A search was undertaken among 11 crystals of space group P3m1 for a Young's modulus of 49.9 GPa, within 4.0 GPa. Candidates are treated individually, with LDA in CP2K. The mean nearest-neighbour distance of each candidate is known from earlier calculations and is listed below.

```
candidate,mean nearest-neighbour distance (Å)
NaInI4,3.0532
Si5C,2.1051
ZnSnAsP,2.4253
Al2GaNi2,2.3832
Zn2TeSe,2.4709
Al2GaAs3,2.4357
Zn2CdS3,2.3285
ZnCdTe2,2.6609
SiGe,2.3581
Al2GaP3,2.3455
Al2GaSb3,2.6324
```

For crystals of space group P3m1, a larger mean nearest-neighbour distance has mostly been accompanied by a lower Young's modulus in earlier results. This relation is used to direct the search.

The first candidate is SiGe, whose Young's modulus comes out as 147.9 GPa. As the value is too high, the search moved to a larger mean nearest-neighbour distance, taking Al2GaSb3 (2.6324 Å). The outcome was 82.9 GPa. A linear estimate from the last two results suggests a mean nearest-neighbour distance of roughly 2.7717 Å. The closest remaining candidate is ZnCdTe2, with 2.6609 Å, whose calculation yielded 50.6 GPa. This crystal meets the requirement, and the search is accordingly closed.